Which of 13 crystals that contain titanium has a density of 6.6 g/cm³, within 0.2 g/cm³? To answer this, the density is calculated with SevenNet-0 in SevenNet for one candidate after another. The known mean atomic mass of all candidates is listed below.

```
candidate     structure  mean atomic mass (u)
TiV3O8             Pmm2                    27
Sr4Ti3O10        I4/mmm                    38
ZrHfTiNi3Sn3         Cm                    94
Ti2Ta2NbNi5      P4/mmm                    84
Sr2TiPbO6         Fm-3m                    53
BaSrHfTiO6           Cm                    55
HfTiSe4          P2_1/m                    90
TiAu4              I4/m                   167
KLaTi2O6          I-42m                    37
Ti4WCN4            Imm2                    44
TiPdGe            P-62m                    76
ZrTi2O6            C222                    31
CaZrTiPbO6        F-43m                    48
```

Earlier results for crystals that contain titanium show that those with a higher mean atomic mass mostly have a higher density. This guides the choice of candidates. Starting with CaZrTiPbO6, the calculated density is 6.0 g/cm³. This is too low, so the next candidate has a higher mean atomic mass: BaSrHfTiO6, whose mean atomic mass is 55 u. It gives 6.6 g/cm³. This meets the target: BaSrHfTiO6 gives 6.6 g/cm³. In total, two runs were needed.